Finding the biaxial strain in the (001) plane that gives TiTl2AgF6 (Fm-3m) the wanted volume per atom

In this exercise, the biaxial strain in the (001) plane is varied until the volume per atom of TiTl2AgF6 (Fm-3m) lies within 0.020 Å³ of 18.573 Å³. The volume per atom is calculated with PBE in GPAW. For this exercise, the available settings are limited to 0, +0.5, +1 and +1.5 %.

The first run, at +1 %, gives 18.790 Å³.

So far the result is too high, and it is known that stretching a crystal usually gives it more volume. The search therefore continues with 0 % and obtains 18.577 Å³.

That is close enough to 18.573 Å³ to lie within the tolerance, so the search stops after two runs.